# Tuning the heat capacity at 300 K of BN (zinc blende) by share of B replaced by Al

Goal: a heat capacity at 300 K of 11.3 J/(K·mol of atoms) (within 0.4 J/(K·mol of atoms)) for BN (zinc blende), reached by changing the share of B replaced by Al. Calculations were done with PBE in VASP 6.6.1. The possible settings were 0, 25, 50, 75 and 100 %, and runs were restricted to these.

The search began at 75 %. The result was 14.6 J/(K·mol of atoms). Too high. With only one point the direction was unclear, so we ran a second calculation at 50 %, which gave 13.2 J/(K·mol of atoms). Drawing a straight line through the last two results put the target near 16 %. The closest setting we could use was 25 %. It gave 11.2 J/(K·mol of atoms). This was close enough to 11.3 J/(K·mol of atoms), which ended the search after three runs.